### Finding the strain along the line at right angles to a shortest lattice vector under uniaxial stress that gives Mo2Se3S (single layer) the wanted band gap

Using PBEsol in VASP, we look for the strain along the line at right angles to a shortest lattice vector under uniaxial stress at which the band gap of Mo2Se3S (single layer) equals 1.543 eV to within 0.007 eV. Keep in mind that calculations are available only at -1, 0, +1 and +2 %, so the answer has to be one of these settings.

Starting at 0 %, we find 1.598 eV. The value is above the target. With only one point we cannot yet tell the direction, so we try −1 %, which gives 1.617 eV. Fitting a straight line to the last two results suggests +2.9 %. Rounding to the nearest available setting, we run +2 % and get 1.530 eV. Since 0 % and +2 % bracket the target, the next run is at +1 %, in between. We obtain 1.567 eV. The search ends without a match. The neighbouring settings +1 % and +2 % give results on either side of 1.543 eV, and both fall outside the tolerance. Of the two, +2 % comes closest, at 1.530 eV. Interpolating linearly between them puts the target at about +1.6 %.